For TiAl3 (I4/mmm), the Fermi velocity is to be brought to 4.688 ×10⁵ m/s, within 0.005 ×10⁵ m/s, by choosing the pressure. Calculations with PBEsol in VASP 6.6.1 at different settings settle the question. Calculations are available only at 0, 1.5, 3 and 6 GPa, so the answer has to be chosen from among these settings.

At 1.5 GPa, the first run gives a value of 4.661 ×10⁵ m/s. Since the result is too low and a single point gives no direction, a second run at 6 GPa is needed. It yields 4.733 ×10⁵ m/s. The linear estimate from the last two runs is about 3.2 GPa, so the next run is at the nearest available setting, 3 GPa. It gives 4.687 ×10⁵ m/s. The result agrees with 4.688 ×10⁵ m/s to within the tolerance, and no further runs are needed.

Each run mentioned above appears once in the table that follows, in the order it was done.

| pressure (GPa) | mean Fermi velocity (×10⁵ m/s) |
|---|---|
| 1.5 | 4.661 |
| 6 | 4.733 |
| 3 | 4.687 |